Using spline MEAM in LAMMPS 22 Jul 2025, runs at several settings of biaxial strain in the (110) plane are made until the density of Si (diamond) lies within 0.008 g/cm³ of 2.276 g/cm³. The setting must be one of -3, -1.5, 0, +1.5 and +3 %, as no other runs are possible.

At 0 %, the first run gives 2.329 g/cm³. Next step: +3 %, chosen because the value is too high and stretching a crystal usually lowers its density. This run gives 2.270 g/cm³. This is within the tolerance, so the search ends here.